The task is to find a share of In replaced by Al for In (I4/mmm). At that share of In replaced by Al, the bulk modulus should be 46.53 GPa, within 2.00 GPa. Calculations with PBE in VASP answer this. The settings at which a calculation may be performed are restricted to 0, 25, 50 and 100 %.

At 0 %, the first run yields 35.35 GPa.

An end setting was tried first, and the value was too low. The remaining settings all lie on one side of it. Next comes 50 %, which gives 46.54 GPa. This result is within the tolerance. In total the search used two runs.